### The volume per atom of ZnNiCu2 (P4/mmm) as a function of strain along [110] under uniaxial stress

Calculations with PBE, done in VASP, are used to find the strain along [110] under uniaxial stress at which the volume per atom of ZnNiCu2 (P4/mmm) comes to 12.095 Å³, within a tolerance of 0.006 Å³. For reference, the available settings are -0.8, 0, +0.8 and +1.6 %, and no others.

The search starts at 0 %, with a result of 12.053 Å³.

It is known that stretching a crystal usually gives it more volume. With the current value too low, the next setting to try is +0.8 %, which yields 12.094 Å³. With this, the target of 12.095 Å³ is reached within the tolerance, and no further runs are needed.